At which biaxial strain in the (0001) plane does the volume per atom of K3NaTe2O6 (P-3) reach 17.69 Å³, within 0.05 Å³? We answer this with PBEsol calculations in VASP 6.6.1. Calculations can be done at -3.6, -2.4, -1.2 and 0 % only, which sets the resolution of the answer.

A first run at 0 % yields 18.10 Å³.

So far the result is too high. It is known that stretching a crystal usually gives it more volume. This points to −1.2 % as the next setting, which yields 17.72 Å³.

With 17.72 Å³ at −1.2 %, the target of 17.69 Å³ is met after two runs.